The aim is to find, among 10 crystals of space group P-4m2, one whose estimated Vickers hardness is 7.49 GPa within 0.20 GPa. Candidates are done one at a time, with PBE in SIESTA.

Earlier calculations give the mean nearest-neighbour distance for each candidate. They are listed below.

| candidate | mean nearest-neighbour distance (Å) |
|---|---|
| GaAlAs2 | 2.492 |
| GaAlP2 | 2.395 |
| InAlSb2 | 2.760 |
| Al2SbAs | 2.573 |
| GaAlN2 | 1.926 |
| Al2PN | 2.081 |
| GaAlSb2 | 2.705 |
| Si3Ge | 2.401 |
| Si3Sn | 2.468 |
| AlInP2 | 2.451 |

In crystals of space group P-4m2, mean nearest-neighbour distance and estimated Vickers hardness mostly move in opposite directions, according to earlier results. So a larger mean nearest-neighbour distance points to a lower estimated Vickers hardness. This guides the choice. Al2SbAs goes first and gives 5.20 GPa. The result is below the target, so a crystal with a smaller mean nearest-neighbour distance comes next. This is Si3Ge, with 2.401 Å. Its result is 8.69 GPa. The linear estimate from the last two results is a mean nearest-neighbour distance of about 2.460 Å. Among the remaining candidates, Si3Sn is nearest, with 2.468 Å. The result is 7.36 GPa. This crystal is the one sought. No further candidates need checking.